The task is to find the strain along [100] under uniaxial stress at which the mean nearest-neighbour distance of Al2Ga2AsN3 (Pm) reaches 1.9853 Å, within 0.0008 Å, using PET-OMAD-S calculations in UPET. Runs are possible at -2, -1, 0, +1 and +2 % only, so the answer has to be one of these settings.

A first run is made at 0 % and gives 1.9784 Å. With the value too low, the choice of the next setting follows from the fact that stretching a crystal usually moves its atoms apart. It is +2 %, with a result of 1.9852 Å. This is within the tolerance, and the search ends after two runs.